## Which of the point defects in crystals that contain hafnium has the wanted change in volume per atom

The search covers 12 point defects in crystals that contain hafnium and seeks a change in volume per atom of -1.75 %, within 0.20 %. Each step is one r2SCAN+D3(BJ) calculation in GPAW 26.7.0. The distance to the site's neighbours of each candidate is known from earlier calculations and listed below.

```json
[
  {"candidate": "Hf2Se3S", "crystal structure": "P3m1", "defect": "Bi-doped, cell of 24 atoms", "mean distance to neighbours (Å)": 2.992},
  {"candidate": "HfTi4Se5S5", "crystal structure": "P3m1", "defect": "20% As", "mean distance to neighbours (Å)": 2.594},
  {"candidate": "HfSiTe", "crystal structure": "P4/nmm", "defect": "I-doped, cell of 24 atoms", "mean distance to neighbours (Å)": 2.999},
  {"candidate": "HfSnS4", "crystal structure": "P-3m1", "defect": "Nb-doped, cell of 24 atoms", "mean distance to neighbours (Å)": 2.505},
  {"candidate": "HfSn4Se10", "crystal structure": "P-3m1", "defect": "25% Bi", "mean distance to neighbours (Å)": 2.838},
  {"candidate": "ZrHf4S10", "crystal structure": "C2/m", "defect": "10% As", "mean distance to neighbours (Å)": 2.706},
  {"candidate": "HfTiSe4", "crystal structure": "P-3m1", "defect": "25% Cl", "mean distance to neighbours (Å)": 2.620},
  {"candidate": "HfTiS4", "crystal structure": "P-3m1", "defect": "Sc-doped, cell of 24 atoms", "mean distance to neighbours (Å)": 2.543},
  {"candidate": "HfTeS", "crystal structure": "P3m1", "defect": "I-doped, cell of 27 atoms", "mean distance to neighbours (Å)": 2.960},
  {"candidate": "Hf4TeSe7", "crystal structure": "Pm", "defect": "14.3% Bi", "mean distance to neighbours (Å)": 3.056},
  {"candidate": "ZrHf2SeS5", "crystal structure": "P3m1", "defect": "I-doped, cell of 36 atoms", "mean distance to neighbours (Å)": 2.933},
  {"candidate": "ZrHfTa2Te8", "crystal structure": "P2/m", "defect": "Nb-doped, cell of 24 atoms", "mean distance to neighbours (Å)": 2.820}
]
```

In earlier results for point defects in crystals that contain hafnium, distances to the site's neighbours and changes in volume per atom mostly rise together. A larger distance to the site's neighbours thus suggests a larger change in volume per atom. Starting with Hf4TeSe7 with 14.3% Bi, the calculation gives 2.79 %. Too high, so next a crystal with a smaller distance to the site's neighbours: ZrHf4S10 with 10% As, at 2.706 Å. It gives -0.48 %. Drawing a straight line through the last two results gives a distance to the site's neighbours of about 2.570 Å. The closest remaining crystal is HfTi4Se5S5 with 20% As, at 2.594 Å, with -0.62 %. To lower the result, the next crystal has a smaller distance to the site's neighbours: Nb-doped HfSnS4, 2.505 Å, giving -1.75 %. The search is over: this is the crystal sought. Total: four runs.